For CdSiAs2 (I-42d), which biaxial strain in the (100) plane gives a band gap of 0.50 eV, to within 0.01 eV? Calculations with PBEsol, run in the unnamed plane-wave code, will tell us. Calculations are possible at -1, 0, +1 and +2 %, but not at any setting in between.

Starting at 0 %, we obtain 0.60 eV. This lies above the target, and one point alone does not tell us which way to move. At +1 % we obtain 0.55 eV.

A straight line through the last two runs reaches the target at about +2.0 %. The nearest available setting is +2 %, which gives 0.50 eV. This is within the tolerance, so the search stops here.